At what pressure does InF3 (R-3c) reach a band gap of 6.45 eV, within 0.01 eV? I worked it out with HSE06@PBE calculations in GPAW 26.7.0. Before these calculations, the geometries had already been relaxed with r2SCAN. Keep in mind that I can only compute at 0, 5, 10 and 15 GPa.

My first run was at 0 GPa, which gives 6.36 eV. A run at one limit of the range gave a value that is too low. The search can only move inward from there. Next comes 5 GPa, with a result of 6.45 eV. Since this is within the tolerance, I ended the search here.